In this example we have 12 crystals of space group P-4m2 and want to find one whose volume per atom is 10.040 Å³, within 0.600 Å³. The volume per atom is calculated for one candidate at a time, using PET-OMat-S in UPET.

The table below gives the mean atomic mass of each candidate, a value we already know before the search begins.

<table>
<tr><th>candidate</th><th>mean atomic mass (u)</th></tr>
<tr><td>ZrHf2NbO8</td><td>56</td></tr>
<tr><td>La2CuIrSb4</td><td>128</td></tr>
<tr><td>SiGe3</td><td>61</td></tr>
<tr><td>TaAlO4</td><td>45</td></tr>
<tr><td>Nb5CrGa2</td><td>82</td></tr>
<tr><td>Ca3Hf3Al2C2</td><td>73</td></tr>
<tr><td>AlGaIn2P4</td><td>56</td></tr>
<tr><td>Cs3KLi2La2Cl12</td><td>58</td></tr>
<tr><td>AlInB2Sb4</td><td>81</td></tr>
<tr><td>TiTaAl3Co3</td><td>61</td></tr>
<tr><td>TiGeO4</td><td>31</td></tr>
<tr><td>Fe2PCl</td><td>45</td></tr>
</table>

Earlier results for crystals of space group P-4m2 show that those with a higher mean atomic mass mostly have a larger volume per atom as well, and we can use this to guide our choice. For AlGaIn2P4, the first candidate, the result is 23.488 Å³. This is too high, so we next try a crystal with a lower mean atomic mass: TiGeO4, whose mean atomic mass is 31 u. It gives 10.348 Å³. Since this result falls within the tolerance, we have found the crystal that matches 10.040 Å³, after two runs.